The question addressed is which of 10 crystals that contain sulfur has a density of 4.60 g/cm³, within 0.20 g/cm³. The density is calculated one candidate at a time with r2SCAN in VASP 6.6.1. The following table gives the mean atomic mass, already known, for each candidate.

<table>
<tr><th>candidate</th><th>structure</th><th>mean atomic mass (u)</th></tr>
<tr><td>MgHgS2</td><td>R3m</td><td>72</td></tr>
<tr><td>RbCr5S8</td><td>C2/m</td><td>43</td></tr>
<tr><td>Sr2SO</td><td>Pmma</td><td>56</td></tr>
<tr><td>Pb4Te2SeS</td><td>P4/mmm</td><td>149</td></tr>
<tr><td>Cd5Se2S3</td><td>I-4m2</td><td>82</td></tr>
<tr><td>Pb2SeS</td><td>P4/mmm</td><td>131</td></tr>
<tr><td>Na4TiZn2SnSe6S2</td><td>Cm</td><td>58</td></tr>
<tr><td>YTi2S4I</td><td>P4/mmm</td><td>55</td></tr>
<tr><td>Ni2SeS</td><td>R3m</td><td>57</td></tr>
<tr><td>Zr2HfTiS6O2</td><td>C2</td><td>53</td></tr>
</table>

For crystals that contain sulfur, it is known from earlier results that a higher mean atomic mass mostly goes with a higher density. Candidates are chosen with this in mind.

A first calculation was made for Pb2SeS, giving 7.75 g/cm³.

Since the result was too high, Ni2SeS was chosen next for its lower mean atomic mass of 57 u. A value of 6.47 g/cm³ was obtained.

That is too high, so the next candidate should have a lower mean atomic mass: RbCr5S8, with a mean atomic mass of 43 u. It gives 3.75 g/cm³.

A linear estimate from the last two results places the target near a mean atomic mass of 47 u. The closest remaining candidate is Zr2HfTiS6O2, at 53 u, for which 3.98 g/cm³ was obtained.

Since the result was too low, Sr2SO was chosen next for its higher mean atomic mass of 56 u. A value of 4.20 g/cm³ was obtained.

At this stage the search is considered complete, with no crystal found. The results so far, read together with the search rule, point to a mean atomic mass between 56 u and 57 u. No untried candidate is located in that range. Of all the results, the one for Sr2SO came closest, at 4.20 g/cm³. The total effort amounted to five runs.